Adjusting pressure in SrSc2SnO6 (R32) until the lattice parameter a matches the target

I am searching for the pressure that brings the lattice parameter a of SrSc2SnO6 (R32) to 5.5437 Å, within 0.0040 Å. Each run is a rigid-ion Morse calculation in LAMMPS. Runs are possible at 0, 4, 8 and 12 GPa and at no other setting.

At 0 GPa the result is 5.6279 Å.

So far the result is too high. I know that pressure usually shortens the lattice parameters, so the next setting to try was 8 GPa. It gave 5.5673 Å.

The last two runs, joined by a straight line, point to about 11.1 GPa. The closest I can take is 12 GPa, which gives 5.5435 Å.

This is within tolerance, so the search ends after three runs.